This section records a search among 11 crystals of two elements for one with a density of 7.4 g/cm³, within 0.2 g/cm³. Each candidate was calculated in turn with PBE in VASP 6.6.1.

The mean atomic mass of each candidate is already known and is listed below.

| candidate | mean atomic mass (u) |
|---|---|
| CsP2 (fluorite) | 64.95 |
| BaNd (rock salt) | 140.79 |
| MgS (C2/m) | 28.18 |
| Zn4O (Fd-3m) | 55.50 |
| Ba4Er (Fd-3m) | 143.32 |
| CsCd2 (cubic Laves) | 119.24 |
| Ge3P4 (P6_3/m) | 48.83 |
| Be3Al2 (C2/m) | 16.20 |
| AlH2 (P-3m1) | 9.67 |
| ScTa2 (P6/mmm) | 135.62 |
| CuSb2 (C2) | 102.36 |

Among crystals of two elements, earlier results show that those with a higher mean atomic mass mostly have a higher density. I used this to guide the choice. A first run for ScTa2 gives 11.3 g/cm³. Too high, so I looked for a lower mean atomic mass and took CsP2 (64.95 u). The result is 3.1 g/cm³. A straight line through the last two results puts the target at a mean atomic mass of about 102.01 u. Of the remaining candidates, CuSb2 comes nearest, at 102.36 u. It gives 7.3 g/cm³. The candidate CuSb2 gives 7.3 g/cm³ and meets the target of 7.4 g/cm³, after three runs.